Tuning the volume per atom of WMoN2 (P-6m2) by adjusting the pressure

We want to find the pressure at which WMoN2 (P-6m2) has a volume per atom of 10.064 Å³, allowing a tolerance of 0.020 Å³. The calculations use r2SCAN in VASP. The available settings for this search are 0, 5, 10 and 20 GPa, so the answer has to be taken from these alone.

At 0 GPa, the starting point, the result is 10.191 Å³. Because pressure lowers the volume per atom, a result that is too high tells us which side of the range to try next. We therefore choose 10 GPa and obtain 9.938 Å³. From a straight line through the latest two values, the target falls at roughly 5.0 GPa. Running the nearest setting, 5 GPa, gives 10.060 Å³. The result is close enough to the target of 10.064 Å³, and the search stops after three runs.